The search concerns 11 tin-doped crystals, of which one with a substitution energy of 1.0 eV (within 0.2 eV) is wanted. Each substitution energy is calculated separately with PBEsol in the unnamed plane-wave code. For each candidate, the distance to the site's neighbours from earlier calculations is shown in the table.

| candidate | crystal structure | defect | mean distance to neighbours (Å) |
|---|---|---|---|
| InTe | – | Sn-doped, sheet, cell of 36 atoms | 2.9075 |
| Nb2WSi3C6 | P3m1 | Sn-doped, cell of 48 atoms | 2.3661 |
| TaNb5N6 | Cm | Sn-doped, cell of 36 atoms | 2.3670 |
| Ba3Nb2O8 | R-3m | Sn-doped, cell of 26 atoms | 1.9535 |
| LaGa2PtIr | Cmme | Sn-doped, cell of 30 atoms | 2.6063 |
| GaCuHg2Se4 | I-4 | Sn-doped, cell of 40 atoms | 2.6489 |
| Zn3Al2Pt3 | Pm | Sn-doped, cell of 32 atoms | 2.8327 |
| ScAlGa2O6 | R3 | Sn-doped, cell of 40 atoms | 2.1301 |
| BaGa2 | P4/nmm | Sn-doped, cell of 24 atoms | 2.8698 |
| Al6Ge5 | R-3c | Sn-doped, cell of 44 atoms | 2.7770 |
| Sc2InN3 | P-3m1 | Sn-doped, cell of 48 atoms | 2.2376 |

Earlier results for tin-doped crystals show that a larger distance to the site's neighbours mostly goes with a lower substitution energy. This is used to guide the choice.

The first candidate is Sn-doped Zn3Al2Pt3, for which a substitution energy of 1.7 eV is obtained. The result exceeds the target, and a candidate with a larger distance to the site's neighbours is therefore chosen, namely Sn-doped InTe (2.9075 Å). It yields 1.0 eV. With this result, the search is concluded. This crystal meets the target.